Target: a band gap of 0.19 eV for ZrRuN2 (R-3m), within 0.02 eV. The setting varied is biaxial strain in the (0001) plane, and the band gap is calculated with PBE using Quantum ESPRESSO. Only the following settings can be checked: -2, -1, 0, +1 and +2 %.

The first run, at 0 %, gives 0.40 eV. Since the value is too high and the direction is not yet known, a second run was made at +1 %. It gives 0.48 eV.

A straight line through the last two runs reaches the target at about -2.6 %. The nearest available setting is -2 %, which gives 0.18 eV. This lies within tolerance of the target of 0.19 eV, and the search ends after three runs.